Matching a set Fermi velocity for Li (hcp) by varying the strain along [0001] under uniaxial stress

At which strain along [0001] under uniaxial stress does the Fermi velocity of Li (hcp) come to 7.682 ×10⁵ m/s, within 0.006 ×10⁵ m/s? Calculations with PBE, run in SIESTA, are used to find out. The settings open to calculation are limited to -3, -1.5, 0, +1.5 and +3 %.

A first run at 0 % yields 7.744 ×10⁵ m/s. Too high, but with only one point the direction is unclear. A second run at -3 % gives 7.668 ×10⁵ m/s.

The target lies between the results at -3 % and 0 %, so the next run is at -1.5 %, between the two. It gives 7.683 ×10⁵ m/s. That is close enough to the target of 7.682 ×10⁵ m/s, and the search stops after three runs.